The aim is to find, among 13 point defects in crystals that contain tin, a crystal whose maximum gap near the Fermi level is 1.87 eV within 0.06 eV. Each candidate is calculated in turn with r2SCAN in VASP. Earlier calculations supply the distance to the site's neighbours for all candidates, which are listed here.

| candidate | crystal structure | defect | mean distance to neighbours (Å) |
|---|---|---|---|
| Sn2SeS3 | Imm2 | N-doped, cell of 24 atoms | 2.201 |
| SiGe4SnN8 | Pm | 6.25% S | 2.323 |
| BaAg2SnS4 | I222 | Sb-doped, cell of 32 atoms | 2.499 |
| WSnO5 | C2 | Al-doped, cell of 28 atoms | 1.936 |
| ZnAg2SnS4 | I-4 | Ge-doped, cell of 32 atoms | 2.243 |
| Si3Ge2SnN8 | Pm | Cr-doped, cell of 28 atoms | 1.850 |
| GeSnSb4Te8 | – | Bi-doped, sheet, cell of 28 atoms | 3.107 |
| MgZnSn4O10 | Amm2 | 5% N | 2.224 |
| Si3SnO8 | Cmmm | Sb-doped, cell of 24 atoms | 2.066 |
| Mg2SiSnO6 | R3 | In-doped, cell of 40 atoms | 2.133 |
| Si4GeSnC4 | I-4 | Pb-doped, cell of 40 atoms | 2.427 |
| MgSnAsP | I2_12_12_1 | Ga-doped, cell of 32 atoms | 2.427 |
| Zn4GeSnO8 | F-43m | Cd-doped, cell of 28 atoms | 2.253 |

Among point defects in crystals that contain tin, a larger distance to the site's neighbours mostly goes with a smaller maximum gap near the Fermi level, according to earlier results. The choice of candidate follows this. The search starts with Ge-doped ZnAg2SnS4, which gives 1.06 eV. That lies below the target. Choosing a smaller distance to the site's neighbours leads to Al-doped WSnO5, at 1.936 Å, which gives 1.92 eV. This crystal meets the target within the tolerance, which ends the search.